## Determination of the pressure that yields a target change in volume per atom in MgRuP2 (R3m)

At which pressure does the change in volume per atom of MgRuP2 (R3m) come to −2.20 %, within 0.20 %? This is determined from PBE calculations carried out in VASP. The set of settings at which runs are possible is limited to 1, 2, 3 and 4 GPa.

The first run, at 4 GPa, gives −4.32 %. The search began at an extreme of the available settings. The value obtained there was too low, which leaves only settings on one side. Of these, 3 GPa is taken next and gives −3.33 %. From a linear estimate based on the last two runs, the target lies at about 1.9 GPa. The next run is therefore made at 2 GPa, the nearest available setting, and gives −2.29 %. The result is within the tolerance, so the search is complete after three runs.